## Crystals of space group P3m1 that contain sulfur: selection by band gap

Question: which of 9 crystals of space group P3m1 that contain sulfur has a band gap of 2.30 eV, within 0.02 eV? The band gap is calculated with PBE0@PBE in GPAW 26.7.0, one candidate at a time. All structures had been relaxed with r2SCAN+D3(BJ) before these calculations. The mean atomic mass of each candidate is already known:

```
candidate   mean atomic mass (u)
W2MoS6                        73
HfPtSe2S2                     99
WMo3Se4S4                     76
W2TeSeS2                     106
HfSn2SeS5                     73
ZrSn2SeS5                     63
GaIn3Te2S2                    92
Al4Se3S                       47
HfSnSe2S2                     87
```

The selection uses a trend seen in earlier results for crystals of space group P3m1 that contain sulfur: a higher mean atomic mass mostly comes with a smaller band gap. First, W2TeSeS2 is calculated, giving 1.79 eV. This is too low, so a crystal with a lower mean atomic mass is next: WMo3Se4S4, with a mean atomic mass of 76 u. It gives 1.69 eV. The result for WMo3Se4S4 moved away from the target, against the rule of thumb. The mean atomic mass is therefore not all that counts. The search continues. Since the result falls short of the target, the search turns to ZrSn2SeS5, whose mean atomic mass is lower, at 63 u. Its result is 2.30 eV. This is within the tolerance of the target, so this crystal is the one sought.